### Adjustment of pressure to reach the required volume per atom of Al2GaInSbAs3 (Pm)

The task was to find the pressure at which the volume per atom of Al2GaInSbAs3 (Pm) reached 24.41 Å³, within 0.07 Å³. This was determined with LDA calculations in CP2K. The available runs covered 0, 1, 2 and 3 GPa, and nothing in between or beyond.

Run one was done at 3 GPa and gave 23.96 Å³. Because pressure lowers the volume per atom, and because the value so far was too low, the search continued with 2 GPa. This run gave 24.28 Å³. The result moved toward the target without reaching it. The search continued to 0 GPa, which gave 25.01 Å³. With the target between the values at 0 GPa and 2 GPa, 1 GPa was chosen next, giving 24.63 Å³. The search was closed with no setting inside the tolerance. Results for 1 GPa and 2 GPa, which were neighbours in the available set, lay on either side of 24.41 Å³. 2 GPa gave the closer value, 24.28 Å³. A straight-line fit between them reached the target at approximately 1.6 GPa.